Which of 9 crystals of three elements has a volume per atom of 10.00 Å³, within 0.20 Å³? To answer this, the volume per atom is calculated with LDA in GPAW 26.7.0 for one candidate after another. Each candidate's mean atomic mass is already available and is shown in the table below.

| candidate | structure | mean atomic mass (u) |
|---|---|---|
| LaPbB12 | P4/mmm | 34.0 |
| AlBN2 | R3m | 16.5 |
| TiFe8Mo3 | P3m1 | 65.2 |
| ZrSi7C8 | P3m1 | 24.0 |
| Ti3SnC | Pm-3m | 54.9 |
| Mn3FeSi4 | R3 | 41.6 |
| TaSiGe | Cm | 93.9 |
| HfSiO4 | I4_1md | 45.1 |
| NaInSe2 | R-3m | 73.9 |

For crystals of three elements, earlier results indicate that the volume per atom is mostly larger where the mean atomic mass is higher. The choice of candidates follows this trend. The first candidate is Mn3FeSi4, and its volume per atom comes out at 10.77 Å³. This is too high, so the next candidate has a lower mean atomic mass: LaPbB12, whose mean atomic mass is 34.0 u. It gives 10.06 Å³. This crystal meets the requirement, and the search ends here.